**Finding a crystal with a given mean nearest-neighbour distance among crystals that contain palladium**

There are 9 crystals that contain palladium to choose from. The aim is a mean nearest-neighbour distance of 2.47 Å, within 0.02 Å. Candidates are calculated one after the other with PBEsol in VASP.

We already know the mean atomic mass of all candidates. It is listed below.

```
candidate              mean atomic mass (u)
Pd3Pt (Cu3Au type)                      129
PdPtSe2S2 (P2_1/c)                       87
KEuZn5Pd5 (Cmm2)                         88
Cr6PdIr (P-6m2)                          76
La4PdO8 (Cmmm)                           61
CuAu3Pd2Si3Sb (Pm)                      107
PdIr (R-3m)                             149
ScPdSn (half-Heusler)                    90
PdPtTe4 (P-3m1)                         135
```

We draw on earlier results for crystals that contain palladium. In these, a higher mean atomic mass usually comes with a larger mean nearest-neighbour distance. The search is guided accordingly.

First, CuAu3Pd2Si3Sb is calculated. Its mean nearest-neighbour distance is 2.55 Å. The value is too high. A lower mean atomic mass is called for, so ScPdSn comes next (90 u). The result is 2.74 Å. The result for ScPdSn moved away from the target, against the rule of thumb. The mean atomic mass is not all that counts. The search continues. As the result is too high, Cr6PdIr is chosen next, its mean atomic mass of 76 u being lower. It produces 2.47 Å. This crystal meets the requirement, and the search ends.